Band gap among crystals of three elements

The task is to find, among 10 crystals of three elements, one with a band gap of 0.50 eV, within 0.10 eV. Candidates are calculated one by one with HSEsol in VASP. The geometries come from an earlier relaxation with PBEsol. The mean atomic mass of each candidate is already known:

| candidate | structure | mean atomic mass (u) |
|---|---|---|
| SnPb4Se5 | I4/mmm | 134.2 |
| BaPb2P2 | P-3m1 | 122.7 |
| HfSiC2 | P6_3mc | 57.6 |
| AlGaS3 | R3c | 38.6 |
| InB3As4 | P-43m | 55.9 |
| AlInO3 | R-3 | 38.0 |
| TiSnO3 | P4mm | 42.9 |
| Ga4As3P | Amm2 | 66.8 |
| ScTaO4 | C2/c | 48.3 |
| RbNbO3 | Amm2 | 45.3 |

The choice rests on earlier results for crystals of three elements. In these, the band gap mostly falls as the mean atomic mass rises.

For TiSnO3, the first candidate, the calculation gives 1.92 eV. The last result is too high. So a crystal with a higher mean atomic mass is next: Ga4As3P, with 66.8 u. It gives 1.62 eV. Since the result is too high, the next candidate has a higher mean atomic mass. This is BaPb2P2, with 122.7 u. Its result: 0.47 eV. This meets the target: BaPb2P2, with 0.47 eV. It took three runs.